## Finding the thickness of a film with (11-20) faces that gives Si3C (R3m) a target mean nearest-neighbour distance

At which thickness of a film with (11-20) faces does Si3C (R3m) attain a mean nearest-neighbour distance of 1.9768 Å, within 0.0010 Å? PBEsol calculations in the unnamed plane-wave code address this. We considered exclusively the values 4.9, 6.6, 8.2 and 9.9 Å.

Initially, at 6.6 Å, the value is 1.9816 Å. This is too high, and one run does not indicate the direction, so a second run at 9.9 Å follows. It gives 1.9989 Å. The last step went the wrong way, so 4.9 Å, on the other side, is next. It gives 1.9772 Å. After three runs, 4.9 Å is found to give 1.9772 Å, which meets the target of 1.9768 Å.